Which of the crystals of three elements meets a set Debye temperature

We search 15 crystals of three elements for one with a Debye temperature of 273.41 K, within 20.00 K, computing candidates one by one with WC in SIESTA.

The table below lists the mean atomic mass of each candidate, which is already known.

```
candidate         structure  mean atomic mass (u)
MgHgSe2                P3m1                    96
CdHg3Se4              P-43m                   129
MgCdO2                P-4m2                    42
CaFeO2               P4/mmm                    32
SrLi4N2            I4_1/amd                    20
Na4HgAs2               R-3m                    63
InAu2Sn               P-6m2                   157
MgZnO2               Pmc2_1                    30
NbAlO4                 P2/c                    31
MgAuF3     cubic perovskite                    56
Zn3CdO4               P-43m                    47
In2AsP                 P3m1                    84
HfZnCu2             Heusler                    93
RbYS2                  R-3m                    60
LiSbSe2                R-3m                    72
```

For crystals of three elements, earlier results mostly pair a higher mean atomic mass with a lower Debye temperature. Candidates are picked with this in mind.

For RbYS2, the first candidate, the result is 309.62 K.

With the result too high, we turn to LiSbSe2, which has a higher mean atomic mass (72 u). Result: 276.50 K.

Here the search ends, since this is the crystal that was looked for.